Looking through crystals that contain lead for the right volume per atom

Target: a volume per atom of 24.7 Å³, within 1.0 Å³, among 12 crystals that contain lead. Each candidate is calculated separately with r2SCAN in VASP 6.6.1. The candidates, with their mean atomic mass, which is known already:

| candidate | mean atomic mass (u) |
|---|---|
| CaTi2PbO6 (P4mm) | 44 |
| BaAl2Pb3Bi2O12 (I4mm) | 71 |
| CaTi2PbO6 (I-42m) | 44 |
| Ge2PbC (P-6m2) | 91 |
| Cd2PbTe2Se (Imm2) | 128 |
| SrZr2PbO6 (Fm-3m) | 57 |
| SrMg2Pb (P4/mmm) | 86 |
| Cs4GePb3Br12 (Im-3m) | 109 |
| Si7PbC8 (P3m1) | 31 |
| GeSn4PbS6 (C2/m) | 79 |
| BeAg2PbS4 (I-42m) | 70 |
| MgSn2Pb3Se6 (P3m1) | 113 |

Among crystals that contain lead, a higher mean atomic mass has mostly gone with a larger volume per atom in earlier results, so the search uses that as a guide. Candidate 1 is Si7PbC8, with a volume per atom of 11.2 Å³. Too low. Going to a higher mean atomic mass, I picked BeAg2PbS4 (70 u), which gives 21.8 Å³. A straight line through the last two results puts the target at a mean atomic mass of about 81 u. Among the remaining candidates, GeSn4PbS6 comes nearest, at 79 u. It gives 24.7 Å³. That matches the target of 24.7 Å³, and the search is done after three runs.